At what thickness of a film with (100) faces does the density of states near the Fermi level of SrAg2As2 (P4/nmm) come to 0.44 states/eV per atom, within 0.01 states/eV per atom? Calculations with LDA in VASP answer this. The structures used here come from an earlier relaxation with PBEsol. The available settings are limited to 4.4, 6.6, 8.8 and 11 Å.

We start at 4.4 Å and get 0.50 states/eV per atom. The value from the first run, made at one end of the range of settings, is too high. The remaining candidates all lie on one side of it. Taking 8.8 Å next, we get 0.44 states/eV per atom. The result falls within the tolerance, so the search is finished after two runs.